## Matching a required density within crystals that contain magnesium

Which of 11 crystals that contain magnesium has a density of 3.87 g/cm³, to within 0.10 g/cm³? Each candidate is calculated in turn with LAK in VASP.

Each candidate's mean atomic mass is available beforehand and is given in the table.

```
candidate,mean atomic mass (u)
MgSnO2 (P2_1/m),43.8
Mg3ZnO4 (Pm-3m),25.3
MgZnTe2 (P3m1),86.2
Mg2As2O7 (C2/m),28.2
CaMgHf2P4 (P4/mmm),68.2
MgTi2O5 (Cmcm),25.0
LiMg2Zn (Heusler),30.2
La2MgO4 (I4/mmm),52.3
Na2MgC2O6 (R-3),17.3
Na2MgPb (P6_3/mmc),69.4
Mg3SeO2 (P-3m1),30.6
```

For crystals that contain magnesium, previous results suggest that the density is mostly higher when the mean atomic mass is higher, and the candidates are chosen with this in mind.

The first candidate is MgZnTe2, with a density of 4.41 g/cm³.

The result exceeds the target, so a crystal with a lower mean atomic mass is needed. Na2MgPb, with 69.4 u, gives 3.89 g/cm³.

That matches the target of 3.87 g/cm³, and the search stops after two runs.